Search among 9 crystals that contain antimony for a band gap of 0.440 eV, tolerance 0.020 eV. Each candidate run separately with r2SCAN+rVV10 in VASP. Earlier calculations give the formation energy of each candidate. They are listed below.

| candidate | structure | formation energy (eV/atom) |
|---|---|---|
| AlSbP2 | Cm | −0.157 |
| GaInSbN | Cm | −0.044 |
| Ge2BiSbTe5 | R3m | −0.112 |
| B3SbN2 | R32 | −0.409 |
| GaBSb2 | Aem2 | 0.476 |
| SbAsTe2Se | R3m | −0.115 |
| AlIn2SbAs2 | Imm2 | −0.323 |
| GeSb2Te4 | R3m | −0.098 |
| PbSb2Te4 | R-3m | −0.228 |

Earlier results on crystals that contain antimony: as the formation energy rises, the band gap mostly falls. A higher formation energy usually means a smaller band gap. This guides which candidate to try.

Started with GeSb2Te4. Got 0.266 eV.

Too low a result points to a lower formation energy, and AlIn2SbAs2, at −0.323 eV/atom, is calculated next, yielding 0.429 eV.

That matches the target of 0.440 eV. This is the crystal we looked for.